**Au2Pb (cubic Laves): finding the biaxial strain in the (001) plane that gives a chosen maximum zone-centre phonon frequency without LO shift**

We seek the biaxial strain in the (001) plane at which the maximum zone-centre phonon frequency without LO shift of Au2Pb (cubic Laves) comes to 187.3 cm⁻¹, within 0.8 cm⁻¹. Each run is a calculation with PBEsol in VASP 6.6.1. The settings open to calculation are -2, -1, 0, +1 and +2 %.

Starting at 0 %, we obtain 185.0 cm⁻¹. The value falls short of the target. To learn the direction, we try -2 %, which gives 192.2 cm⁻¹. By a linear estimate, the target lies at about -0.6 %. The closest setting we can use is -1 %, which gives 189.0 cm⁻¹. No available setting meets the target of 187.3 cm⁻¹. The two neighbouring settings -1 % and 0 % give results on either side of it. Both miss the tolerance. The nearest result is that of -1 %, which gives 189.0 cm⁻¹. Linear interpolation places the target at about -0.6 %.